Which of these 9 crystals of three elements comes to a density of states at the Fermi level of 0.264 states/eV per atom, within 0.020 states/eV per atom? Each is calculated in turn with RPBE using Quantum ESPRESSO. All structures were taken after a relaxation with PBEsol.

The table below gives the known mean atomic mass of every candidate.

```
candidate        mean atomic mass (u)
GaInBi2 (R3m)                   150.6
TiNbS4 (Cmmm)                    44.8
SrZrC4 (C2/m)                    37.8
GaInSb2 (R3m)                   107.0
Al2BiP (R3m)                     73.5
Nb3CrN4 (Imm2)                   48.3
SrHfC4 (C2/m)                    52.4
Mn3TeO6 (R3)                     38.8
CoNiB2 (Pmn2_1)                  34.8
```

The choice of candidate follows a pattern seen earlier for crystals of three elements. Where the mean atomic mass is higher, the density of states at the Fermi level is mostly lower. For Al2BiP, calculated first, the result is 0.024 states/eV per atom. This is too low, so a crystal with a lower mean atomic mass is next: SrZrC4, with 37.8 u. It gives 0.270 states/eV per atom. This result lies within the tolerance, which identifies the crystal being searched for.